## Search among crystals of space group P-6m2 that contain vanadium for a target density of states near the Fermi level

This search looked among 9 crystals of space group P-6m2 that contain vanadium for one with a density of states near the Fermi level of 1.341 states/eV per atom, within 0.040 states/eV per atom. Candidates were calculated one after another using PBEsol in GPAW 26.7.0. Before the search, the volume per atom of each candidate was already known from earlier calculations:

```
candidate  volume per atom (Å³)
Nb4VC2N3                  10.44
Hf2V                      18.88
NbVCN                     11.39
Zr2V                      19.20
Ti2V                      15.35
Ta2Nb2VN5                 10.24
Ti7V                      16.27
V6SiGe                    13.13
VReB4                      8.81
```

Candidates were chosen using a trend seen in earlier results for crystals of space group P-6m2 that contain vanadium, where a larger volume per atom mostly came with a higher density of states near the Fermi level.

1. The search began with Hf2V, whose density of states near the Fermi level came out as 1.038 states/eV per atom.
2. Being too low, this pointed to a crystal with a larger volume per atom. The choice was Zr2V, with 19.20 Å³, and it gave 1.323 states/eV per atom.

This crystal met the target of 1.341 states/eV per atom and was therefore the one sought.